# Worked example: the share of Os replaced by Ru at which TiOs (CsCl type) reaches a given lattice parameter a

The task is to find the share of Os replaced by Ru at which TiOs (CsCl type) has a lattice parameter a of 3.0667 Å, within 0.0010 Å. Each trial is a TPSS calculation in VASP. Only the settings 0, 33.3, 66.7 and 100 % can be computed. Intermediate values are not available.

We begin at 100 % and obtain 3.0649 Å.

With the first run made at a limit of the range and its value too low, settings on only one side are left for consideration. 33.3 % is selected next. The result is 3.0745 Å.

The runs at 33.3 % and 100 % bracket the target. A run at 66.7 %, inside that interval, yields 3.0699 Å.

Between 66.7 % and 100 % there are no further settings, and although their results straddle 3.0667 Å, neither is close enough. We report 100 % as the closest, at 3.0649 Å. Drawing a straight line between the two results, the target would be met at about 88 %.